### Selection of crystals of three elements by Young's modulus

PBE calculations in the unnamed plane-wave code are used to find, among 16 crystals of three elements, one with a Young's modulus of 121.09 GPa. A result within 20.00 GPa counts as a match. Candidates are calculated one by one. Below is the mean nearest-neighbour distance for every candidate. These values were calculated earlier.

| candidate | structure | mean nearest-neighbour distance (Å) |
|---|---|---|
| ZnIn2Se4 | I-4 | 2.5412 |
| ZrNiF6 | Fm-3m | 2.0166 |
| BaSrSi4 | P-3m1 | 2.7057 |
| ZnNiSn8 | C222 | 2.7576 |
| IrWO4 | P2_1/c | 1.9721 |
| TiMo2N3 | P-3m1 | 2.1566 |
| Hf3Si3N8 | P-6 | 1.8378 |
| AlGa4Sb5 | I-4m2 | 2.6918 |
| VCoSi | half-Heusler | 2.3464 |
| SrCd3O4 | Pm-3m | 2.4400 |
| AuRhSn2 | P-3m1 | 2.7369 |
| AlCuAg | I4mm | 2.6217 |
| Li6BiAs | P4/mmm | 2.7559 |
| MnHgO3 | cubic perovskite | 2.0585 |
| Ti2AlN3 | C2/m | 2.0453 |
| HfGeO4 | P2_1/c | 1.9448 |

Earlier data on crystals of three elements link the mean nearest-neighbour distance to the Young's modulus. A larger mean nearest-neighbour distance there mostly means a lower Young's modulus. This directs the search.

Li6BiAs is calculated first. It gives 61.64 GPa.

The value falls short. Moving to a smaller mean nearest-neighbour distance, the next candidate is AlCuAg (2.6217 Å). It gives 85.45 GPa.

A linear estimate from the last two results gives a mean nearest-neighbour distance of about 2.4208 Å. The closest remaining candidate is SrCd3O4, at 2.4400 Å. The result is 132.45 GPa.

That is close enough to 121.09 GPa. This crystal is the one looked for.